Band gap of Ba2SrTi3O9 (Cmmm) as a function of pressure, and where it meets the target

The task was to find, by calculation with PBEsol in GPAW 26.7.0, the pressure at which Ba2SrTi3O9 (Cmmm) has a band gap of 1.79 eV within 0.01 eV. Keep in mind that we can run it at 0, 5, 10 and 20 GPa, and at no other setting.

I started at 10 GPa, which gave 1.87 eV. This is above the target, but a single run doesn't show which way to move. A second run at 5 GPa gave 1.83 eV.

The linear estimate from the two latest runs is about 0.0 GPa. At 0 GPa, the nearest setting available, the result was 1.79 eV. With 1.79 eV at 0 GPa, the target is met. In all, this took three runs.